The target is a band gap of 2.123 eV, within 0.090 eV, and the candidates are 9 crystals that contain germanium. Calculations with rev-vdW-DF2 in Quantum ESPRESSO 7.5 are run for one candidate after another. The calculations start from structures that were relaxed earlier with PBE.

The following table gives the mean atomic mass of every candidate, which is known in advance.

| candidate | mean atomic mass (u) |
|---|---|
| SiGe5Sb8 (Pm) | 97.5 |
| Pd6Si2Ge (P-6) | 85.3 |
| Si2GeO6 (C2) | 25.0 |
| Sc2GeTe3Se (Imm2) | 89.2 |
| WSiGe (I4mm) | 94.9 |
| PdW3Si3Ge2 (Fmm2) | 98.6 |
| ZnGeAsP (I2_12_12_1) | 61.0 |
| Si2Ge (I-4m2) | 42.9 |
| Ge2TeS (Pm) | 76.2 |

Among crystals that contain germanium, a higher mean atomic mass has mostly gone with a smaller band gap in earlier results. This trend guides the choice of candidates.

1. The first calculation is for Ge2TeS. Its band gap comes out as 0.360 eV.
2. Because the value is too low, the search turns to Si2Ge, which has a lower mean atomic mass (42.9 u). The calculation gives 0.559 eV.
3. The result is below the target. The search therefore moves to a crystal with a lower mean atomic mass, Si2GeO6 (25.0 u), which gives 4.466 eV.

With the results at hand and the rule that steered the search, a suitable crystal would have a mean atomic mass somewhere between 25.0 u and 42.9 u. Among the candidates not yet tried, none lies in that range, and the search is closed after three runs. For reference, the closest value found was 0.559 eV, obtained for Si2Ge.